**Screening of crystals that contain aluminium for a target band gap**

Which of 15 crystals that contain aluminium has a band gap of 2.35 eV, to within 0.20 eV, is determined by calculating one candidate after another with HSE06 in VASP. Structural relaxation was carried out with PBEsol before the calculations reported here.

The mean atomic mass of each candidate is already known and is listed in the following table.

```json
[
  {"candidate": "YAl2InN4 (R3m)", "mean atomic mass (u)": 39.2},
  {"candidate": "Al3SbAs4 (P-43m)", "mean atomic mass (u)": 62.8},
  {"candidate": "AlIn3Sb4 (R3m)", "mean atomic mass (u)": 107.3},
  {"candidate": "AlIn2P3 (P3m1)", "mean atomic mass (u)": 58.3},
  {"candidate": "AlB2AsP2 (I-4m2)", "mean atomic mass (u)": 30.9},
  {"candidate": "Sc2Al2GaInN6 (P4mm)", "mean atomic mass (u)": 34.4},
  {"candidate": "Al5As2P3 (R3m)", "mean atomic mass (u)": 37.8},
  {"candidate": "Al2BAs3 (P3m1)", "mean atomic mass (u)": 48.3},
  {"candidate": "AlGaO3 (R-3)", "mean atomic mass (u)": 28.9},
  {"candidate": "ScAl2InO6 (P-3m1)", "mean atomic mass (u)": 31.0},
  {"candidate": "NaAlO2 (R-3m)", "mean atomic mass (u)": 20.5},
  {"candidate": "Y2ScAlN4 (C2/m)", "mean atomic mass (u)": 38.2},
  {"candidate": "AlGaCO (P6_3mc)", "mean atomic mass (u)": 31.2},
  {"candidate": "Al2GaP3 (I-4m2)", "mean atomic mass (u)": 36.1},
  {"candidate": "AlGaCu2O4 (P2/m)", "mean atomic mass (u)": 36.0}
]
```

In earlier results for crystals that contain aluminium, the mean atomic mass and the band gap mostly change in opposite directions. This relation, limited to crystals that contain aluminium, served as a guide in the search.

The search is started with AlIn3Sb4, which gives 0.83 eV. With the result below the target, Al3SbAs4 is selected next for its lower mean atomic mass of 62.8 u. This yields 0.00 eV. Against the expected tendency, Al3SbAs4 gives a value further from the target, so the mean atomic mass cannot be the sole criterion. Further calculations are performed. A crystal with a lower mean atomic mass is required because the result lies below the target. Al2GaP3, with a mean atomic mass of 36.1 u, is calculated next and gives 2.28 eV. As this value lies within the tolerance of the target, the search among the crystals was concluded with this candidate.